The task is to find the pressure at which the density of Ti2AlBiO6 (P4/mmm) reaches 6.11 g/cm³, within 0.01 g/cm³. r2SCAN calculations in VASP 6.6.1 provide the answer. We can run calculations only at 0, 2.5, 5, 7.5 and 10 GPa.

The search begins at 7.5 GPa, which gives 6.19 g/cm³.

The current result is too high, and pressure raises the density. The search therefore tries 5 GPa next and obtains 6.11 g/cm³.

This is close enough to 6.11 g/cm³ to meet the tolerance, so no further runs follow.